We sought the crystal among 14 crystals that contain arsenic whose elastic constant C13 is 29.4 GPa, within 2.0 GPa. The elastic constant C13 was calculated for one candidate at a time with PBEsol in GPAW. Previous calculations give the volume per atom of all candidates. They are summarised in the table that follows.

```
candidate  structure  volume per atom (Å³)
In3AsP2         P3m1                26.161
B3SbAsP         P3m1                14.256
ZnGeAs2        I-42d                22.436
BaHgAsF       P4/nmm                22.757
K2Ca2BiAs       P4mm                36.071
NbAs2         I4/mmm                16.307
AlGaSbAs        P3m1                25.731
MgZnAsI         P3m1                29.382
Al2InAs3        P3m1                24.570
ZnSnAsP         P3m1                23.558
AlInAs2        P-4m2                25.326
AlBAs2         P-4m2                18.041
Ca2AsBr         R-3m                27.467
K4ZnAs2         R-3m                35.301
```

The search is guided by a trend seen in earlier results for crystals that contain arsenic. In these, a larger volume per atom is mostly accompanied by a lower elastic constant C13.

Ca2AsBr was calculated first and gave an elastic constant C13 of 20.2 GPa.

With the result below the target, we turned to Al2InAs3, whose volume per atom of 24.570 Å³ is smaller. It yielded 36.2 GPa.

The last two results define a straight line that reaches the target at a volume per atom of about 25.801 Å³. The nearest remaining candidate, AlGaSbAs with 25.731 Å³, gave 29.5 GPa.

It is therefore the crystal that was looked for. The search required three runs.